The density of crystals of space group Pmmm and the search for a match

Among 13 crystals of space group Pmmm, we seek one whose density is 3.866 g/cm³, within 0.400 g/cm³. Calculations with PBE in VASP check the candidates one at a time.

One property is known from the start: the mean atomic mass. The table lists it for every candidate.

| candidate | mean atomic mass (u) |
|---|---|
| Hf4CN3 | 96.0 |
| FeNiPdRh | 81.0 |
| CsKNaScF6 | 35.4 |
| Sn2Pb2TeSe3 | 127.0 |
| Ge2Sn2TeSe3 | 93.4 |
| SiGePb2O8 | 53.6 |
| MnFePt2 | 125.2 |
| CaNiSO | 36.7 |
| MnPdPtRu | 114.4 |
| TiAlB4 | 19.7 |
| V4Si3Ge | 45.1 |
| HfTi2TaSi4 | 70.9 |
| TiNbW2O8 | 53.0 |

The choice follows a trend seen in earlier results for crystals of space group Pmmm. In these crystals, the density mostly rises with the mean atomic mass. A higher mean atomic mass usually means a higher density.

The search begins with CsKNaScF6. The calculation gives 3.409 g/cm³. That falls short. Next is CaNiSO, whose mean atomic mass is higher at 36.7 u. The calculation yields 3.635 g/cm³. That matches the target of 3.866 g/cm³. The search ends here, after two runs.